The lattice parameter a of IrSn2 (fluorite) is to reach 6.317 Å, within 0.003 Å, by a suitable choice of pressure. Calculations with PBEsol in Quantum ESPRESSO find it. Runs are possible only at 0, 1, 2 and 3 GPa.

We begin at 0 GPa and obtain 6.341 Å. The value is too high. We know that pressure usually shortens the lattice parameters, so 2 GPa is the setting to try, and it yields 6.311 Å. The target lies between the results at 0 GPa and 2 GPa, so 1 GPa, between the two, comes next. It gives 6.325 Å. The search ends without a match: 1 GPa and 2 GPa are neighbouring settings whose results bracket 6.317 Å, yet both miss the tolerance. Closest is 2 GPa (6.311 Å). Linear interpolation places 6.317 Å at about 1.6 GPa.